# YSb (rock salt): entropy at 298 K against share of Sb replaced by P

This run series determines the share of Sb replaced by P at which the entropy at 298 K of YSb (rock salt) reaches 34.1 J/(K·mol of atoms), within 0.6 J/(K·mol of atoms). Each run is a PBEsol calculation in VASP. Runs are possible only at the following settings: 0, 25, 50, 75 and 100 %.

At 0 %, the first run gives 38.9 J/(K·mol of atoms).
With 25 %, the second run gives 37.2 J/(K·mol of atoms). It is chosen because the first run, made at the end of the range, gave a value that is too high. Only one side of the range was left to search.
The linear estimate through the two latest points is 71 %. Rounded to an available setting, this is 75 %. The calculation there gives 31.0 J/(K·mol of atoms).
Fitting a straight line to the last two runs gives an estimate of 50 %. The run is made at 50 %, the nearest available setting. The result is 34.5 J/(K·mol of atoms).
This value lies within the tolerance. The search is complete after four runs.

The table that follows gives all runs in the sequence in which they were carried out.

| share replaced (%) | entropy at 298 K (J/(K·mol of atoms)) |
|---|---|
| 0 | 38.9 |
| 25 | 37.2 |
| 75 | 31.0 |
| 50 | 34.5 |